Among 9 niobium-doped crystals that contain nitrogen, we look for one with a change in volume per atom of 0.771 %, to within 0.060 %. Candidates are calculated one after another with r2SCAN in VASP 6.6.1.

The following table lists the distance to the site's neighbours of each candidate, known from earlier calculations.

| candidate | crystal structure | defect | mean distance to neighbours (Å) |
|---|---|---|---|
| VWN2 | Imm2 | Nb-doped, cell of 32 atoms | 2.1787 |
| WMo3N4 | P-3m1 | Nb-doped, cell of 32 atoms | 2.2372 |
| Hf3TiN4 | Pmmm | Nb-doped, cell of 32 atoms | 2.2648 |
| ZrHfTiN3 | P3m1 | Nb-doped, cell of 24 atoms | 2.2349 |
| TaMoN2 | P-6m2 | Nb-doped, cell of 36 atoms | 2.2226 |
| Hf2TiCN2 | P-3m1 | Nb-doped, cell of 24 atoms | 2.2560 |
| HfMoN2 | P-6m2 | Nb-doped, cell of 36 atoms | 2.2936 |
| Zr2CN | R-3m | Nb-doped, cell of 28 atoms | 2.2938 |
| HfTi3C2N2 | Pm | Nb-doped, cell of 32 atoms | 2.1839 |

Within niobium-doped crystals that contain nitrogen, earlier results show that candidates with a larger distance to the site's neighbours mostly have a smaller change in volume per atom. The next candidate is chosen accordingly. First candidate: Nb-doped Hf3TiN4, with −0.377 %. The last result is too low, so the next candidate has a smaller distance to the site's neighbours: Nb-doped TaMoN2, with 2.2226 Å. It gives −0.014 %. To raise the result, Nb-doped HfTi3C2N2 is taken next, with a smaller distance to the site's neighbours of 2.1839 Å. It gives 0.780 %. This crystal meets the target 0.771 % within the tolerance, so it is the one sought. The search ends after three runs.